## Finding the pressure that gives Ga4GeO8 (C2/m) a target mean nearest-neighbour distance

For Ga4GeO8 (C2/m), we search for the pressure that gives a mean nearest-neighbour distance of 1.821 Å within 0.001 Å, using PET-MAD-S 1.6 in UPET. Runs exist only at the following settings: 0, 3, 6 and 12 GPa.

The search begins at 0 GPa, which gives 1.850 Å.

The value so far is too high. Since pressure usually brings the atoms closer together, the search moves to 6 GPa, which gives 1.835 Å.

Drawing a straight line through the last two results, we expect the target at about 11.6 GPa. The run at 12 GPa, the nearest option, yields 1.821 Å.

This lies within the tolerance, so the search stops.